The question addressed is which strain along [11-20] under uniaxial stress brings the volume per atom of Mg5Zn2O7 (R-3m) to 9.95 Å³, within 0.01 Å³. Answers are obtained from SevenNet-l3i5 calculations carried out in SevenNet. Within this study, a crystal can be evaluated at 0, +1.5, +3 and +4.5 % only.

The initial setting is 0 %. This gives 9.80 Å³.

So far the value is too low. It is known that stretching a crystal usually gives it more volume. The search therefore moves to +1.5 %, and the result is 9.87 Å³.

Drawing a straight line through the two most recent points, one expects the target at roughly +3.2 %. The run at +3 %, the nearest available setting, gives 9.95 Å³.

The result lies within the tolerance, so the search is concluded.